The target is a bulk modulus of 151 GPa for ZnO (wurtzite), with a tolerance of 1 GPa. The setting varied is biaxial strain in the (0001) plane. Each run is a PBEsol calculation in Quantum ESPRESSO. No setting other than -1.5, -1, -0.5 and 0 % is open for a run.

The first calculation is done at 0 %. It gives 147 GPa. The search began at the end of the range. That first value was too low. So the remaining settings all lie on one side. Next comes -1 %, which gives 153 GPa.

By a straight line through the last two results, the target lies at about -0.67 %. -0.5 % is the nearest setting that can be used. It gives 150 GPa. That is within the allowed distance from 151 GPa. The search is complete.